We want the share of Ga replaced by Al at which YGa2InO6 (R3) has a band gap of 4.746 eV. A deviation of up to 0.040 eV is acceptable. The calculations use HSE06@PBE in GPAW 26.7.0. Structure relaxation was done separately, with PBEsol. Only the settings 0, 50, 75 and 100 % are open to us.

At 100 %, the first run yields 5.117 eV. The first run used an extreme setting. Its value is too high. Only settings on one side remain. The next run uses 50 %. It gives 4.660 eV. Between 50 % and 100 % the value crosses the target. So we choose 75 % next, which gives 4.880 eV. The target of 4.746 eV is bracketed by 50 % and 75 %. There is no setting between these two. Neither result is within the tolerance. We report 50 % as closest, with 4.660 eV. A straight line between the two results hits the target at roughly 60 %.

All runs so far are collected below in the order in which they were carried out.

| share replaced (%) | band gap (eV) |
|---|---|
| 100 | 5.117 |
| 50 | 4.660 |
| 75 | 4.880 |